The volume per atom of C (diamond) is to be brought to 5.648 Å³, within 0.005 Å³, by choosing the pressure. Calculations use optB86b-vdW in VASP 6.6.1. Only the settings 0, 2, 4, 6 and 8 GPa are available for calculation.

The first run, at 2 GPa, gives 5.660 Å³. The search has so far given a value that is too high. We used the fact that pressure lowers the volume per atom to choose the next setting. That setting is 6 GPa. The result is 5.610 Å³.

Between 2 GPa and 6 GPa the value crosses the target. At 4 GPa, within that range, the result is 5.634 Å³. The search stops at the neighbouring settings 2 GPa and 4 GPa. The target of 5.648 Å³ lies between the two results. Neither of them is within the tolerance. We report 2 GPa as the closest, with 5.660 Å³. A straight-line estimate between the two gives about 2.9 GPa.